Looking through crystals of space group P-4 for the right band gap

Goal: find a crystal among 11 crystals of space group P-4 with a band gap of 3.62 eV ± 0.10 eV. Each candidate gets its own PBEsol run in VASP. For each candidate, the formation energy from earlier calculations is as follows.

| candidate | formation energy (eV/atom) |
|---|---|
| Hf3SnSe8 | -0.7471 |
| Sc3In5N8 | -0.6511 |
| Ti3SnTe8 | -0.4138 |
| Ti3SnS8 | -0.8514 |
| Ti3SnSe8 | -0.6590 |
| AlGa3In4N8 | -0.3925 |
| V2WMoO10 | -2.1988 |
| Ta3VO10 | -2.7302 |
| TiSi3O8 | -2.9090 |
| Ti3SnO8 | -2.6144 |
| ZnCu2SnSe2S2 | -0.4229 |

Earlier results for crystals of space group P-4 show that those with a higher formation energy mostly have a smaller band gap. That guides which candidate to try.

Ti3SnSe8 goes first and comes out at 0.86 eV.

The result is below the target, so the next candidate should have a lower formation energy. Ti3SnO8 has -2.6144 eV/atom and comes out at 3.60 eV.

This result fits, so this crystal is the answer and the search ends.